We looked among 8 films that contain aluminium for one whose minimum direct gap came to 0.76 eV, within 0.05 eV, calculating one candidate after another with PBE in GPAW. The mean nearest-neighbour distance of the candidates had been calculated before, and the values appear in the table below.

```
candidate        crystal structure   film  mean nearest-neighbour distance (Å)
AlGa2SbAs2(100)               Imm2  8.4 Å                               2.5137
NaAlO2(010)                 Pna2_1  3.5 Å                               1.8432
AlGa4Sb5(100)                 Imm2  8.8 Å                               2.6763
AlGa4As5(100)                  I-4  9.1 Å                               2.5215
AlGa3S6(010)                    Cm  3.7 Å                               2.2552
AlIn2P3(11-20)                P3m1  4.1 Å                               2.4133
YAl3N4(11-20)                 P3m1  4.9 Å                               1.8977
Sc2AlInN4(010)                C2/m  4.8 Å                               2.0332
```

For films that contain aluminium, earlier results suggested that a larger mean nearest-neighbour distance usually meant a smaller minimum direct gap, so the search followed that lead. The first candidate was AlGa4As5(100), with a minimum direct gap of 1.07 eV. Too high, and the search moved to a larger mean nearest-neighbour distance, choosing AlGa4Sb5(100) (2.6763 Å), which gave 0.74 eV. The match was close enough to 0.76 eV, and the search among the crystals ended with this one.